**Steering SiGe (wurtzite) towards a target maximum zone-centre phonon frequency without LO shift through the biaxial strain in the (0001) plane**

At what biaxial strain in the (0001) plane does the maximum zone-centre phonon frequency without LO shift of SiGe (wurtzite) reach 415.05 cm⁻¹, to within 0.80 cm⁻¹? Calculations with PET-OMat-S in UPET 0.3.1 answer the question. Any answer has to come from a short list, since runs are available at -2.4, -1.6, -0.8 and 0 % and nowhere in between.

Starting at 0 %, we obtain 397.60 cm⁻¹. The search began at an extreme setting, and the result came out too low. That leaves settings on one side only. Trying -1.6 % next gives 409.35 cm⁻¹. Drawing a straight line through the two most recent results puts the target near -2.38 %. We run at -2.4 %, the closest setting on offer, and get 414.52 cm⁻¹. That meets the target: at -2.4 %, the result is 414.52 cm⁻¹, close enough to 415.05 cm⁻¹, after three runs.